We searched among 13 crystals that contain silicon for one with a transverse speed of sound of 2.527 km/s, within 0.070 km/s, calculating the transverse speed of sound with PET-OMat-S in UPET 0.3.1 for one candidate at a time.

The table below gives the known mean atomic mass for every candidate.

| candidate | structure | mean atomic mass (u) |
|---|---|---|
| Ni3Ru2Si10 | Immm | 44 |
| VCoSi | half-Heusler | 46 |
| Ni2PdIrSi4 | Pm | 66 |
| Pt3Si2 | Cmcm | 128 |
| Ni3PdSi4 | P2_1/m | 49 |
| BeSiAs2 | I-42d | 47 |
| NiPd2IrSi2 | P3m1 | 87 |
| PtSi | Pnma | 112 |
| HfVCo4Si4 | Cmmm | 58 |
| PtIrSi2 | Pmn2_1 | 111 |
| Si7Ge2SnC2 | Cm | 40 |
| CaSi6 | Cmcm | 30 |
| ZrHfTi2Si8 | C222 | 49 |

Among crystals that contain silicon, earlier results indicate that a higher mean atomic mass is mostly accompanied by a lower transverse speed of sound. This relation was used to select the next candidate.

The first candidate, CaSi6, gives a transverse speed of sound of 3.930 km/s. This is above the target, so we turned to a crystal with a higher mean atomic mass, namely NiPd2IrSi2 (87 u), which gives 2.093 km/s. Going by a linear estimate through the last two results, the target lies at a mean atomic mass near 74 u. Among the remaining crystals, Ni2PdIrSi4 is closest with 66 u, and it gives 3.096 km/s. The search does not yield a crystal with the desired properties. On the basis of the results already in hand and the rule that directed the choice of candidates, such a crystal would have a mean atomic mass from 66 u to 87 u, but none of the untried candidates lies in this range. The nearest approach to it came from NiPd2IrSi2, with 2.093 km/s.